Finding the share of Si replaced by Sn that gives MgSiN2 (P3m1) a target band gap

The aim of this search is to find the share of Si replaced by Sn at which the band gap of MgSiN2 (P3m1) reaches 2.127 eV, within 0.100 eV. Each run is an r2SCAN calculation in the unnamed plane-wave code. The set of settings for which runs can be carried out is fixed to 0, 25, 50 and 75 %.

The starting point is 25 %, and the result there is 1.345 eV. The result lies below the target. With only one run, the direction is not yet known, so the next run is placed at 50 %. It gives 0.640 eV.

The last step increased the distance to the target, so the next setting, 0 %, lies on the other side. It gives 2.162 eV. This value matches 2.127 eV within the tolerance, which ends the search.